Adjusting the biaxial strain in the (001) plane to set the volume per atom of ScSbTe2Se (P2_1/m)

In this section, the biaxial strain in the (001) plane was sought at which the volume per atom of ScSbTe2Se (P2_1/m) reached 29.2 Å³ to within 0.1 Å³. The runs were made with r2SCAN+D3(BJ) in VASP. Calculations could be performed at -4.5, -3, -1.5 and 0 %, and at these settings alone.

The value obtained in the first run, at 0 %, was 30.2 Å³.

The current result was too high. As stretching a crystal usually gives it more volume, the setting was moved to −3 %, where the value came out at 29.2 Å³.

Since the value was within the tolerance, the search concluded, having required two runs in all.